This search goes through 12 zinc vacancies to find a defect formation energy of 5.391 eV within 0.100 eV. The calculations use PBEsol in VASP, one candidate at a time.

For each candidate, the outward shift of the neighbours has been calculated before. These values are summarised in the table that follows.

| candidate | crystal structure | defect | mean outward shift of neighbours (Å) |
|---|---|---|---|
| ZnCdGe2O6 | R3 | Zn vacancy, cell of 39 atoms | 0.10 |
| MgZn4Cd3O8 | P3m1 | Zn vacancy (site 1 of 2), cell of 31 atoms | 0.25 |
| MgZn2Cd3Te6 | P3m1 | Zn vacancy (site 2 of 2), cell of 35 atoms | -0.08 |
| Mg2ZnCdO4 | R-3m | Zn vacancy, cell of 31 atoms | 0.10 |
| MgZn2O3 | P3m1 | Zn vacancy (site 2 of 4), cell of 35 atoms | 0.27 |
| Zn5CdS6 | P3m1 | Zn vacancy (site 3 of 5), cell of 35 atoms | -0.09 |
| Zn2SeS | P-4m2 | Zn vacancy, −0.8% biaxial strain in the (001) plane, cell of 31 atoms | -0.14 |
| HgZnTe2 | R3m | Zn vacancy, +2.4% biaxial strain in the (0001) plane, cell of 27 atoms | -0.06 |
| MgZn2CdO4 | P3m1 | Zn vacancy (site 1 of 2), cell of 31 atoms | 0.17 |
| Mg3ZnO4 | R-3m | Zn vacancy, cell of 31 atoms | 0.08 |
| LaZnPd2 | P6_3/mmc | Zn vacancy, cell of 31 atoms | -0.02 |
| MgZnO2 | P3m1 | Zn vacancy (site 1 of 3), cell of 35 atoms | 0.25 |

Earlier results are available for zinc vacancies. They show that the defect formation energy mostly rises with the outward shift of the neighbours, so a larger outward shift of the neighbours points to a higher defect formation energy. This guides the selection. The first calculation, for the Zn vacancy in HgZnTe2, gives 1.988 eV. The value lies below the target. The next choice is the Zn vacancy in MgZnO2, with a larger outward shift of the neighbours of 0.25 Å. It gives 5.717 eV. Too high a result calls for a smaller outward shift of the neighbours. The candidate the Zn vacancy in ZnCdGe2O6, at 0.10 Å, gives 5.641 eV. The result is above the target. A smaller outward shift of the neighbours is chosen next: the Zn vacancy in Mg3ZnO4, with 0.08 Å, which gives 5.443 eV. This crystal is the one that was sought. Its value matches the target of 5.391 eV within the tolerance.